Goal: find the strain along [0001] under uniaxial stress at which the band gap of Al2O3 (R3m) equals 7.297 eV to within 0.005 eV. Method: GLLB-SC calculations in GPAW. The crystal structures were relaxed beforehand with a different method, PBEsol. For this question, the set of allowed settings is fixed: -2.4, -1.2, 0, +1.2 and +2.4 %.

Run 1 is at 0 % and gives 7.322 eV. The value is above the target. With only one run we cannot tell which way to move, so we try +1.2 %. The result is 7.295 eV. No further runs are needed, because this value is within the tolerance. In total, the search took two runs. Exactly 7.297 eV would lie at about +1.11 %, by interpolation between the runs.